Which of 8 films that contain selenium has a band gap of 1.0 eV, within 0.1 eV? The band gap is calculated for one candidate at a time with PBE in Quantum ESPRESSO.

The table below lists the mean nearest-neighbour distance of each candidate, taken from earlier calculations.

```
candidate,crystal structure,film,mean nearest-neighbour distance (Å)
Pb2TeSe(11-20),R-3m,6.8 Å,3.08
Pd3Te4Se2(10-10),–,"11 Å, Se at the surface",2.64
ZnCd2Se2S(010),Cm,6.3 Å,2.44
Zn3Se2S(11-20),P3m1,4.0 Å,2.34
Cd5Te3Se2(010),Cm,6.9 Å,2.70
Pb3TeSe2(010),C2/m,6.7 Å,3.07
Zn5TeSe2S2(100),I-4m2,8.1 Å,2.39
Sn5Se3S2(11-20),R-3m,4.2 Å,2.72
```

For films that contain selenium, earlier results point to a trend: a larger mean nearest-neighbour distance mostly comes with a smaller band gap. The choice of candidates follows it. A first calculation, for Cd5Te3Se2(010), yields a band gap of 1.4 eV. Since the result is too high, the next candidate has a larger mean nearest-neighbour distance. Sn5Se3S2(11-20), with 2.72 Å, gives 1.3 eV. Too high. Moving to a larger mean nearest-neighbour distance, the next choice is Pb3TeSe2(010) (3.07 Å), which yields 0.0 eV. For a target of 1.0 eV, the expected mean nearest-neighbour distance range is 2.72 Å to 3.07 Å, given the results so far and the rule that steered the search. Among the candidates not yet tried, none lies in it. The closest computed value is 1.3 eV, belonging to Sn5Se3S2(11-20).